Exercise: which of 13 crystals that contain niobium has a density of 8.0 g/cm³, within 0.2 g/cm³? The density is calculated with PBE in the unnamed plane-wave code, one candidate at a time. The mean atomic mass of each candidate is already known:

| candidate | structure | mean atomic mass (u) |
|---|---|---|
| NbC2 | P4/mmm | 39 |
| NbSi2 | P6_422 | 50 |
| NbC4 | P6/mmm | 28 |
| NbCu | rock salt | 78 |
| NbAs | CsCl type | 84 |
| Y3Nb | Cu3Au type | 90 |
| NbSb3 | Cu3Au type | 115 |
| NbPbI | P6_3/mmc | 142 |
| Nb2Te | P4/mmm | 104 |
| Ti2NbC3 | P6/mmm | 37 |
| Zr2Nb | cubic Laves | 92 |
| Nb3C5 | I4/mmm | 42 |
| Zr3Nb | Pm-3n | 92 |

Use the trend found earlier for crystals that contain niobium: a higher mean atomic mass mostly means a higher density.

First, NbSi2. Its density comes out as 5.6 g/cm³. Since the value is too low, Nb2Te follows, its mean atomic mass being higher at 104 u. It yields 8.0 g/cm³. Its value matches 8.0 g/cm³ within the tolerance, so this is the crystal looked for.